Biaxial strain in the (001) plane needed for the target mean nearest-neighbour distance of TiAl3 (I4/mmm)

We look for the biaxial strain in the (001) plane at which TiAl3 (I4/mmm) has a mean nearest-neighbour distance of 2.7501 Å, within 0.0040 Å. All runs use PBE in CP2K. At present, runs can be done only at -0.75, 0, +0.75 and +1.5 %.

The first result, at +1.5 %, is 2.7583 Å.

So far the result is too high, and stretching a crystal usually moves its atoms apart. The search therefore moves to +0.75 %, giving 2.7379 Å.

The target of 2.7501 Å lies between the results for +0.75 % and +1.5 %, which are neighbouring settings, but neither result is within tolerance. The closest is +1.5 %, with 2.7583 Å. A straight line between the two results reaches the target at about +1.20 %.